### Setting the band gap of Hf2Pt2Se3S5 (single layer) by means of the biaxial strain in its plane

To find the biaxial strain in its plane that gives Hf2Pt2Se3S5 (single layer) a band gap of 1.218 eV within 0.020 eV, I ran a series of PBE calculations with GPAW. The geometry of each crystal comes from a prior relaxation with PBEsol. Only a fixed set of settings could be run, namely 0, +0.75, +1.5 and +3 %.

The starting point was 0 %, where the value came out as 0.898 eV. At the extreme setting used first, the result came out too low. This left settings on one side only, and the following run, at +0.75 %, gave 0.985 eV.

From a straight line through the previous two runs, I estimated about +2.76 %. The nearest setting available was +3 %, where the value came out as 1.209 eV. With this value inside the tolerance, I ended the search, having made three runs.